# Which strain along [001] under uniaxial stress gives CrHO2 (Cm) the volume per atom we want?

The task is to find the strain along [001] under uniaxial stress at which CrHO2 (Cm) has a volume per atom of 8.275 Å³, within 0.005 Å³, using PBEsol calculations in VASP. Runs are possible at -1.2, 0, +1.2 and +2.4 %, and at no other settings.

Starting at +1.2 %, the calculation gives 8.335 Å³. The result so far is too high, and physics points the way: stretching a crystal usually gives it more volume. Moving accordingly to 0 % gives 8.294 Å³. That was a move in the right direction, only too short. A run further on, at −1.2 %, yields 8.272 Å³. That meets the target within the tolerance, so no further runs are needed. Interpolated between the calculated points, the setting for exactly 8.275 Å³ comes to about −1.04 %.